# Setting the lattice parameter c of Si3Ge3N8 (P-6) by adjusting the share of Si replaced by Sn

Using MACE-MPA-0 in MACE, we look for the share of Si replaced by Sn that brings the lattice parameter c of Si3Ge3N8 (P-6) to 3.03 Å, within 0.01 Å. Any answer must be taken from the settings that can actually be run, which are 0, 33.3, 66.7 and 100 %.

At 33.3 %, the first value obtained is 3.11 Å. This is above the target. With only one point, the direction is not yet clear, so we try 66.7 % next, which gives 3.19 Å.

Wrong direction, then: the next run is on the other side, at 0 %, and gives 3.02 Å. That is close enough to the target of 3.03 Å, and the search stops after three runs.